This brief searches 11 crystals of space group I-4 for an effective electron mass of 0.45 mₑ within 0.10 mₑ. Candidates are calculated one by one with PBE in CP2K.

Earlier calculations give the following minimum direct gap for each candidate.

| candidate | minimum direct gap (eV) |
|---|---|
| YPS4 | 1.903 |
| Ge5SnN8 | 1.103 |
| KLaZrHfO6 | 3.683 |
| InAgMo2O8 | 0.834 |
| Ti5SiN8 | 1.251 |
| ZrSi4C5 | 2.055 |
| ScPS4 | 1.582 |
| VBi2PO8 | 2.335 |
| SiCO4 | 8.179 |
| TaNbAl2O8 | 3.013 |
| KGe2BiP4 | 0.518 |

The choice is guided by earlier results for crystals of space group I-4: where the minimum direct gap is larger, the effective electron mass is mostly larger too.

A first calculation, for YPS4, gives 2.67 mₑ.

That is too high. The next candidate has a smaller minimum direct gap: KGe2BiP4 (0.518 eV), which gives 0.23 mₑ.

Drawing a straight line through the last two points gives a minimum direct gap of roughly 0.643 eV. Nearest among the rest is InAgMo2O8 (0.834 eV), yielding 0.96 mₑ.

Search closed without a match. On the results so far and the rule guiding the search, the wanted crystal should have a minimum direct gap between 0.518 eV and 0.834 eV, but none of the untried candidates falls within that range. The nearest result was that of KGe2BiP4, at 0.23 mₑ.